### Candidates among titanium vacancies for a required defect formation energy

For 11 titanium vacancies, the defect formation energy is computed one by one with PBE using Quantum ESPRESSO, until a value of 14.321 eV within 0.200 eV is found. The table below lists the candidates together with their outward shift of the neighbours, as obtained in earlier calculations.

| candidate | crystal structure | defect | mean outward shift of neighbours (Å) |
|---|---|---|---|
| TiNbRu2 | Heusler | Ti vacancy, cell of 31 atoms | 0.00 |
| KLaTi2O6 | Amm2 | Ti vacancy (site 1 of 2), cell of 29 atoms | 0.15 |
| TiTaNi4 | F-43m | Ti vacancy, cell of 23 atoms | -0.05 |
| TiAl4Cu | I-4m2 | Ti vacancy, cell of 23 atoms | -0.01 |
| Ti2Zn | I4/mmm | Ti vacancy, cell of 26 atoms | -0.06 |
| Ti8Si7Ge | P2/m | Ti vacancy (next to 8 Si and 4 Ti), cell of 31 atoms | -0.07 |
| TiSiC2 | P6_3mc | Ti vacancy, cell of 31 atoms | 0.09 |
| TiTaAl6 | P4/mmm | Ti vacancy, cell of 31 atoms | -0.01 |
| Ti4CN3 | R-3m | Ti vacancy (next to 3 C and 3 N), cell of 31 atoms | 0.07 |
| TiO | P-62m | Ti vacancy (3-fold site), cell of 35 atoms | 0.02 |
| HfTi3N4 | R-3m | Ti vacancy (site 2 of 2), cell of 31 atoms | 0.08 |

The choice is guided by earlier results for titanium vacancies, in which the defect formation energy is mostly higher where the outward shift of the neighbours is larger. The first candidate is the Ti vacancy in TiTaAl6, and its defect formation energy comes out as 2.587 eV. Too low a value calls for a larger outward shift of the neighbours, and the Ti vacancy in KLaTi2O6, with 0.15 Å, is calculated next, yielding 14.235 eV. The target, 14.321 eV, is met by this crystal, which is therefore the one sought.